The minimum direct gap of SrTi2PbO6 (I-42m) is to be brought to 1.885 eV, with a tolerance of 0.005 eV, by varying the biaxial strain in the (110) plane. All values are obtained from PBE calculations in GPAW. It is assumed that runs are possible at 0, +0.75, +1.5 and +2.25 % and at no other settings.

A starting value of 1.966 eV is obtained at 0 %. A result that is too high was obtained at the extreme setting used first. Hence only the settings on the remaining side need be considered. With +1.5 %, the value 1.900 eV is found.

A further step in the same direction is needed. At +2.25 %, the calculation gives 1.873 eV. The target of 1.885 eV cannot be met with the available settings. It falls between the results for the adjacent settings +1.5 % and +2.25 %, neither of which is close enough. The setting +2.25 % is the nearest, with 1.873 eV. By straight-line interpolation, the target would be reached at about +1.92 %.